Search over pressure for a target minimum direct gap in SeC2S2N2 (Pnma)

The target is a minimum direct gap of 2.21 eV for SeC2S2N2 (Pnma), within 0.01 eV. To find the pressure that gives it, runs with optB88-vdW in VASP 6.6.1 were made. Structural relaxation preceded the calculations and was done with r2SCAN+D3(BJ). For this search, the permitted settings are 0, 0.5, 1 and 1.5 GPa and no others.

At 0 GPa, the first run gives 2.30 eV. Because the opening run already used the outermost setting and came out too high, the search could move in one direction only. The next run used 1 GPa, with the result 2.21 eV. This lies within the tolerance, and the search ends here.